Among 11 crystals that contain gallium, we calculate the minimum direct gap of one candidate at a time with PBEsol+SOC in GPAW, looking for one within 0.1 eV of 1.3 eV. For the geometry, an earlier relaxation with r2SCAN was used. To guide the search, the mean atomic mass of each candidate is listed below:

| candidate | structure | mean atomic mass (u) |
|---|---|---|
| GaBAs2 | P-4m2 | 57.59 |
| Al6GaAs6P | Cm | 50.87 |
| YGaN2 | P3m1 | 46.66 |
| GaBAs2 | R3m | 57.59 |
| GaInN2 | P3m1 | 53.14 |
| Ga8As5P3 | Amm2 | 64.08 |
| Ga4As3P | Amm2 | 66.83 |
| ScGaN2 | P3m1 | 35.67 |
| Al6GaSbAs6 | Cm | 57.35 |
| ScAl2GaO6 | P-3m1 | 26.46 |
| GaAlN2 | P3m1 | 31.18 |

Earlier results for crystals that contain gallium offer a useful guide: those with a higher mean atomic mass mostly have a smaller minimum direct gap. First up is GaBAs2 (R3m), and its minimum direct gap is 0.2 eV. That falls short of the target, which points to a lower mean atomic mass. The choice is YGaN2, with a mean atomic mass of 46.66 u, and it comes out at 1.1 eV. The result is below the target, so we turn to a crystal with a lower mean atomic mass, namely ScGaN2 (35.67 u), which gives 2.2 eV. Here the search runs out of options. The results and the rule behind the search agree that the mean atomic mass should lie between 35.67 u and 46.66 u, and no candidate we have not yet tried comes within those bounds. For comparison, YGaN2 got closest, at 1.1 eV.